Selecting a crystal with a target band gap from crystals that contain oxygen

Among 15 crystals that contain oxygen, the search is for a crystal with a band gap of 1.31 eV, within 0.20 eV, and the candidates are taken one by one and calculated with PBE using SIESTA.

The table below gives the formation energy of the candidates, taken from earlier calculations.

```
candidate    structure  formation energy (eV/atom)
ScVSn2O6        P4/mmm                      -2.055
CdFe5O8          F-43m                      -1.252
KSc2TaO6          P4mm                      -2.956
TiVO4             Cmmm                      -2.749
Hf2SiSnO8         Cmm2                      -2.674
Ba2TaBiO6        Fm-3m                      -2.594
Li2MgNb2O7      I4/mmm                      -2.551
MgGa2O4           Imma                      -2.108
La4Sc3InO12        P-1                      -3.425
TiO              P-62m                      -2.629
Zr2HfO6          P-3m1                      -3.455
Sr2CaMoO6         I4/m                      -2.796
BaSnO2          P2_1/c                      -2.075
NaAlSi2O6         C2/c                      -2.699
Na2Bi2SO3         Imm2                      -1.136
```

The choice of candidates is guided by earlier results for crystals that contain oxygen, in which the band gap is mostly smaller where the formation energy is higher.

The search begins with Sr2CaMoO6, whose band gap comes out as 2.18 eV. The result is too high, so a candidate with a higher formation energy is needed, and Li2MgNb2O7, at -2.551 eV/atom, gives 1.41 eV. This crystal thus meets the target of 1.31 eV, which concludes the search.